My aim was a crystal with an elastic constant C12 of 44.32 GPa, within 3.00 GPa, chosen from 8 crystals that contain gallium. I calculated each candidate's elastic constant C12 in turn with PBEsol in Quantum ESPRESSO.

Before choosing, it helps to look at the formation energy of the candidates, which earlier calculations have already supplied. The table below gathers them.

```json
[
  {"candidate": "TiGaAu (half-Heusler)", "formation energy (eV/atom)": -0.43},
  {"candidate": "Ga3BP2N2 (P-4m2)", "formation energy (eV/atom)": -0.34},
  {"candidate": "ScGaN2 (R3m)", "formation energy (eV/atom)": -1.09},
  {"candidate": "Sc3GaPb (Pm-3m)", "formation energy (eV/atom)": -0.21},
  {"candidate": "GaBP2 (R3m)", "formation energy (eV/atom)": -0.16},
  {"candidate": "GaBPN (P3m1)", "formation energy (eV/atom)": -0.49},
  {"candidate": "GaSb (wurtzite)", "formation energy (eV/atom)": -0.11},
  {"candidate": "Mg3GaN (Pm-3m)", "formation energy (eV/atom)": -0.43}
]
```

Earlier results offer a useful hint for crystals that contain gallium. Those with a higher formation energy mostly have a lower elastic constant C12, so I chose with that in mind. First up is ScGaN2, with an elastic constant C12 of 110.60 GPa. That is too high, so next comes a crystal with a higher formation energy: GaBPN, with -0.49 eV/atom. It gives 80.37 GPa. The value is too high, so the next candidate has a higher formation energy: Sc3GaPb, at -0.21 eV/atom, giving 7.66 GPa. A linear estimate points to a formation energy of roughly -0.35 eV/atom. Among the remaining crystals, Ga3BP2N2 is closest at -0.34 eV/atom, and its result is 45.75 GPa. So this is the crystal the search was meant to find.